Goal: pick, from 9 crystals that contain barium, a crystal with a band gap of 3.288 eV within 0.100 eV. The band gap comes from revPBE runs in Quantum ESPRESSO 7.5, one candidate at a time. The structures are relaxed with PBEsol first and then used as they are.

The following table gives the mean atomic mass of every candidate.

```
candidate  structure  mean atomic mass (u)
Ba2NiWSe6      Fm-3m                  99.1
Ba2CaOsO6      Fm-3m                  60.1
BaMnSbP       I4/mmm                  86.3
BaSrZr2O6     P4/mmm                  50.3
BaHfAl2O6        R32                  46.6
BaAl2SnO6        R32                  40.6
BaPTe3        P2_1/c                 110.2
BaPS3         P2_1/c                  52.9
Ba2WPbO6        I4/m                  76.2
```

The choice draws on earlier results for crystals that contain barium: where the mean atomic mass is higher, the band gap is mostly smaller.

Starting with Ba2NiWSe6, we obtain 0.000 eV.

The result falls short of the target. We move to a lower mean atomic mass and take BaHfAl2O6 (46.6 u), which yields 3.417 eV.

Fitting a straight line to the last two points gives a mean atomic mass of roughly 48.6 u. Of the remaining crystals, BaSrZr2O6 comes closest at 50.3 u. It yields 3.357 eV.

This crystal fits the target of 3.288 eV, and the search stops here.